Which of 15 crystals that contain sulfur has a band gap of 3.2 eV, within 0.1 eV? Candidates are calculated one at a time with r2SCAN+D3(BJ) in the unnamed plane-wave code.

The mean atomic mass of each candidate is already known and is listed below.

| candidate | structure | mean atomic mass (u) |
|---|---|---|
| PtWTe2S2 | P-6m2 | 116.4 |
| CS2 | rutile | 25.4 |
| Hg6Se5S | R3 | 135.9 |
| GaInS3 | R3c | 56.1 |
| MgZn3S4 | P3m1 | 43.6 |
| Nb2SeS3Br4 | Cm | 68.1 |
| CuInS2 | I-42d | 60.6 |
| Nb2WMoS8 | Pmm2 | 60.2 |
| In4Se3S3 | P2/m | 79.2 |
| Au2C2SN2O | Pm | 61.8 |
| GaHgSeS | P-6m2 | 95.3 |
| Ca2AlAgS4 | I-42m | 42.9 |
| InAgS2 | I-42d | 71.7 |
| GaS | R3m | 50.9 |
| Mo4Se7S | Pm | 80.7 |

We rely on a trend found in earlier results for crystals that contain sulfur. A higher mean atomic mass there mostly comes with a smaller band gap. This trend informs which candidate to try.

Candidate 1 is GaInS3. Its band gap is 0.9 eV. The result is below the target. A lower mean atomic mass is chosen next: Ca2AlAgS4, with 42.9 u, which gives 2.5 eV. Too low a result calls for a lower mean atomic mass. The candidate CS2, at 25.4 u, gives 3.2 eV. The result agrees with the target of 3.2 eV within the tolerance. This crystal is the one looked for.